### Screening films that contain yttrium for a target density of states near the Fermi level

Among 11 films that contain yttrium, which one has a density of states near the Fermi level equal to 1.250 states/eV per atom, to within 0.070 states/eV per atom? We answer this by calculating the density of states near the Fermi level of candidates in turn, using PBEsol in Quantum ESPRESSO.

The table below gives the mean nearest-neighbour distance of each candidate, taken from earlier calculations.

```
candidate,crystal structure,film,mean nearest-neighbour distance (Å)
YTaBe2Si2(11-20),P-3m1,3.7 Å,2.368
YAl3Ni(010),Pnma,6.0 Å,2.497
YTa(001),–,"10 Å, Ta at the surface",3.084
YPt(010),Pnma,4.5 Å,2.746
YSb(110),rock salt,6.5 Å,3.011
YZr(0001),–,"11 Å, Zr at the surface",3.184
Y3CuAu(100),–,"8 Å, Cu at the surface",2.818
YSc2N3(10-10),P-3m1,11.3 Å,2.130
YMgTl(10-10),P-62m,19.4 Å,2.984
YSc(11-20),WC type,13.8 Å,3.253
YSc5N6(010),Cmmm,20.4 Å,2.211
```

Earlier results for films that contain yttrium show that those with a larger mean nearest-neighbour distance mostly have a higher density of states near the Fermi level. We use this to guide the choice.

The first candidate is YPt(010), whose density of states near the Fermi level comes out at 0.604 states/eV per atom.

The result is below the target. The next candidate should have a larger mean nearest-neighbour distance, and YTa(001), at 3.084 Å, gives 1.242 states/eV per atom.

With this result we have found the crystal sought, and the search ends.